For NbSiC2 (P6_3mc), I look for the pressure at which the density comes to 5.18 g/cm³, within 0.02 g/cm³, using PBE in GPAW 26.7.0. The available runs cover 0, 4, 8, 12 and 16 GPa, with nothing in between.

I start at 4 GPa and get 4.94 g/cm³. The value so far is too low. Since pressure raises the density, I move to 12 GPa, which gives 5.13 g/cm³. Since the last step goes the right way without getting there, I try 16 GPa, further on, and get 5.21 g/cm³. Although 5.18 g/cm³ falls between the results for the neighbouring settings 12 GPa and 16 GPa, neither of them comes within the tolerance, so the search ends without a match. Of the two, 16 GPa comes closest with 5.21 g/cm³, and interpolating linearly between them puts the target near 14.5 GPa.